## Matching a wanted minimum direct gap within crystals of three elements

We look for a crystal with a minimum direct gap of 1.507 eV, give or take 0.100 eV, among 9 crystals of three elements. Each candidate is calculated in turn with PBE0 in VASP. All structures used here were first relaxed with LDA. We start from the known mean atomic mass of each candidate, listed here.

| candidate | structure | mean atomic mass (u) |
|---|---|---|
| Na2Ca3Te4 | P-43m | 75.2 |
| Si2GeSn | Pmm2 | 61.9 |
| Cd3TeS2 | P3m1 | 88.2 |
| Ga2InAs3 | Imm2 | 79.8 |
| GaInN2 | P3m1 | 53.1 |
| Zn3TeS2 | P3m1 | 64.6 |
| In3AsP2 | P3m1 | 80.2 |
| SrTiO3 | cubic perovskite | 36.7 |
| InBN2 | P3m1 | 38.4 |

In crystals of three elements, as earlier results show, the minimum direct gap mostly decreases as the mean atomic mass becomes higher. This served as our guide in the search.

1. Our first candidate, GaInN2, gives a minimum direct gap of 2.149 eV.
2. To bring the value down, we take Zn3TeS2, which has a higher mean atomic mass (64.6 u). This gives 2.064 eV.
3. Too high, so we move to a higher mean atomic mass. The candidate Ga2InAs3 has 79.8 u and gives 1.833 eV.
4. The result is above the target. We therefore pick Cd3TeS2, whose mean atomic mass is higher at 88.2 u, and obtain 1.504 eV.

This is within the tolerance of the target value, so this crystal is the one we wanted and no further candidates need to be checked.